This search looks among 10 crystals of space group F-43m for a longitudinal speed of sound of 7.0 km/s within 0.1 km/s. Each candidate is calculated in turn with MACE-MPA-0 in MACE 0.3.16.

From earlier calculations, mean nearest-neighbour distance is already known for each candidate:

```json
[
  {"candidate": "In5CuO8", "mean nearest-neighbour distance (Å)": 2.150},
  {"candidate": "KSrTaNbO6", "mean nearest-neighbour distance (Å)": 2.188},
  {"candidate": "BaSrTiSnO6", "mean nearest-neighbour distance (Å)": 2.168},
  {"candidate": "LiCr4AlS8", "mean nearest-neighbour distance (Å)": 2.343},
  {"candidate": "AlMo4Se8", "mean nearest-neighbour distance (Å)": 2.461},
  {"candidate": "YTaW4", "mean nearest-neighbour distance (Å)": 2.861},
  {"candidate": "Mg4ZrSnO8", "mean nearest-neighbour distance (Å)": 2.028},
  {"candidate": "TiNbCo4", "mean nearest-neighbour distance (Å)": 2.510},
  {"candidate": "Al4GaCuO8", "mean nearest-neighbour distance (Å)": 1.912},
  {"candidate": "MgZnIn4O8", "mean nearest-neighbour distance (Å)": 2.094}
]
```

Guiding the choice is a rule from earlier results for crystals of space group F-43m: as mean nearest-neighbour distance rises, longitudinal speed of sound mostly falls.

A first calculation on KSrTaNbO6 yields 6.8 km/s. Too low. Next is In5CuO8, whose mean nearest-neighbour distance of 2.150 Å is smaller, with a result of 5.1 km/s. The result for In5CuO8 moved away from the target, against the rule of thumb, so mean nearest-neighbour distance is not all that counts. The search goes on. Since the result is too low, Al4GaCuO8 is chosen next for its smaller mean nearest-neighbour distance of 1.912 Å, and it gives 8.4 km/s. Next, Mg4ZrSnO8 is chosen, since its mean nearest-neighbour distance of 2.028 Å lies nearest to the 2.013 Å given by a straight line through the last two results. It gives 7.0 km/s. At 7.0 km/s, Mg4ZrSnO8 lies within the tolerance, so the search ends after four runs.